### Matching a target volume per atom within a set of crystals that contain boron

The question addressed is which of 16 crystals that contain boron reaches a volume per atom of 10.069 Å³, within 0.500 Å³. The volume per atom is obtained candidate by candidate from PBE calculations in VASP.

For all candidates, the mean atomic mass is available in advance, as shown below.

```
candidate   structure  mean atomic mass (u)
Zn5Fe6CuB3       Cmcm                    51
B2AsN           P-4m2                    28
SmVB3C           Pbam                    41
La4Ni3B6         R-3m                    61
Al6GaBAs8        P3m1                    53
YMnB3C           Pbam                    31
HfVB4            Immm                    45
Mn3AlB2      P6_3/mmc                    36
FeB3C          P2_1/c                    20
YZrB4            Immm                    37
Ni6Pb2B         P-62m                    86
Ta7Fe6B2C6       P6/m                    81
InBC            P-6m2                    46
Sm3Co2B6       P6_3/m                    58
In2B3Sb4P         R3m                    78
Ca4Co13B4        Cmmm                    46
```

Earlier results for crystals that contain boron show that those with a higher mean atomic mass mostly have a larger volume per atom. This guides the choice of candidates. Al6GaBAs8 is calculated first. Its volume per atom is 22.430 Å³. As the result exceeds the target, the next candidate should have a lower mean atomic mass. B2AsN, at 28 u, is chosen and yields 9.674 Å³. This result matches the target within the tolerance, so the crystal is the one being looked for. The search required two runs.